Finding the pressure that gives LiCoO2 (R-3m) a target c-axis lattice thermal conductivity at 300 K

I searched for the pressure that gives LiCoO2 (R-3m) a c-axis lattice thermal conductivity at 300 K of 9.88 W/(m K), accepting a deviation of 0.40 W/(m K). All runs used PBEsol with Quantum ESPRESSO. The available settings are limited to 0, 1.5, 3 and 6 GPa, so the answer has to be taken from among these.

At 3 GPa, the calculation gives 8.80 W/(m K). Because the result is too low and the trend is not yet known, I ran a second calculation at 6 GPa. The result was 10.83 W/(m K). The target of 9.88 W/(m K) falls between the results obtained at the neighbouring settings 3 GPa and 6 GPa. Neither is within the tolerance, so no setting is found. The closest result is the one for 6 GPa, namely 10.83 W/(m K). A linear estimate between the two points gives about 4.6 GPa.